For WMoTe3Se (P3m1), the task is to find the share of Te replaced by S at which the density equals 8.1 g/cm³ to within 0.1 g/cm³. The runs below are rev-vdW-DF2 calculations done in VASP 6.6.1. You may choose only among 0, 33.3, 66.7 and 100 %, since no other settings can be run.

At 0 %, the first run gives a value of 8.5 g/cm³.

The first run was made at an extreme setting, and the result was above the target. This leaves settings on one side only. We therefore try 33.3 % next and obtain 8.1 g/cm³.

With this result close enough to 8.1 g/cm³, the search ends after two runs.